Calculations with MACE-MPA-0 in MACE determine at which biaxial strain in the (001) plane the volume per atom of NbC (rock salt) comes to 11.57 Å³ within 0.03 Å³. The available settings are limited to 0, +1, +2 and +3 %.

The first run, at 0 %, gives 11.41 Å³.
We know that stretching a crystal usually gives it more volume. As the present value is too low, the search continues with +1 % and obtains 11.58 Å³.
The search therefore ends after two runs, since the result falls within the tolerance.